**Tuning the density of MnNi6Pt (Fm-3m) by biaxial strain in the (111) plane**

At which biaxial strain in the (111) plane does the density of MnNi6Pt (Fm-3m) come to 10.858 g/cm³, within 0.030 g/cm³? We answer this with PBEsol calculations in VASP. Calculations are available only at -1.2, 0, +1.2 and +2.4 %.

Starting at +2.4 %, we obtain 10.683 g/cm³.
It is known that stretching a crystal usually lowers its density. As the result was too low, the search moved to 0 % and obtained 11.047 g/cm³.
Drawing a straight line through the last two results gives about +1.2 % for the target. At +1.2 %, the nearest setting available, the result is 10.861 g/cm³.
This value falls within the tolerance, and no further runs are needed.